### A search over the biaxial strain in the (0001) plane for a target mean nearest-neighbour distance in W2Mo2Te7Se (P3m1)

Here I looked for the biaxial strain in the (0001) plane that gives W2Mo2Te7Se (P3m1) a mean nearest-neighbour distance of 2.705 Å, allowing a deviation of 0.001 Å. All runs used rev-vdW-DF2 in VASP. Keep in mind that we can only run the calculations at -3, -2, -1 and 0 %, so the answer has to be one of those settings.

A first run at -2 % gives 2.693 Å.

The current result is too low, and stretching a crystal usually moves its atoms apart. Putting those two together, the next setting to try was -1 %. It gave 2.698 Å.

From the last two runs, a linear estimate gives about +0.4 %. Taking the nearest available setting, 0 %, the result is 2.704 Å.

This is close enough to the target of 2.705 Å, and the search ends after three runs.